At which share of Ti replaced by Hf does the lattice parameter c of TiO2 (rutile) come to 3.17 Å, to within 0.01 Å? This question is addressed through SevenNet-l3i5 calculations carried out in SevenNet. Calculations can be carried out only at the following settings: 0, 25, 50, 75 and 100 %.

The initial run was made at 100 % and produced 3.23 Å.

The first run used the setting at one end of the range, and its value came out too high. That leaves only the settings on one side, so 75 % is tried next. It gives 3.17 Å. This lies within the tolerance of the target, and the search is concluded after two runs.